The search covers 8 crystals of space group Cm. The goal is a band gap within 0.03 eV of 0.19 eV, computed with LDA in CP2K for one candidate after another. The table lists the known mean atomic mass of every candidate.

```
candidate    mean atomic mass (u)
BiSb3Te6                   133.99
Ga4Te3Se3                   89.86
GaIn4BAs3P3                 71.46
In4SbAsP2                   89.74
Ti2As3P2Br3                 62.22
Mo3Se2S4                    63.78
ScAl4GaN6                   25.55
AlIn4AsP4                   68.51
```

Among crystals of space group Cm, a higher mean atomic mass has mostly gone with a smaller band gap in earlier results, and the search uses this.

Mo3Se2S4 is calculated first and gives 0.75 eV. To bring the value down, the next choice has a higher mean atomic mass: GaIn4BAs3P3, with 71.46 u, giving 0.23 eV. The result lies above the target. A crystal with a higher mean atomic mass comes next, In4SbAsP2 (89.74 u), and gives 0.00 eV. No untried candidate has a mean atomic mass between 71.46 u and 89.74 u, which is where the results and the search rule place the wanted crystal. The search therefore stops here. Of all results, the one for GaIn4BAs3P3 came closest, with 0.23 eV.